A search was made for the biaxial strain in the (001) plane at which the mean nearest-neighbour distance of Hf2N (rutile) equals 2.2092 Å to within 0.0008 Å, using PBEsol as implemented in VASP 6.6.1. Calculations are available only at 0, +0.75, +1.5 and +2.25 %, so the search is confined to these settings.

The search begins at +0.75 %, where the value is 2.2232 Å. It is known that stretching a crystal usually moves its atoms apart. As the result so far was too high, the search continued with 0 %, yielding 2.2091 Å.

This is close enough to the target of 2.2092 Å, and the search ended after two runs. Interpolated between the runs, the setting for exactly 2.2092 Å lies at about +0.005 %.